The problem is to find the biaxial strain in the (001) plane at which the in-plane stress of CoNi2Ge6 (I4/mmm) reaches 1.8 GPa, within 0.2 GPa. Calculations with MACE-MPA-0 in MACE 0.3.16 are used to answer it. The search is restricted to the settings at which runs can be performed, namely -1, -0.5, +0.5 and +1 %.

The calculation at +0.5 %, our starting point, gives 0.9 GPa.

We know from physics that more stretching needs more tensile stress. With the present value too low, the appropriate next setting is +1 %, and the calculation there gives 1.8 GPa. This agrees with the target within the tolerance, and the search concludes.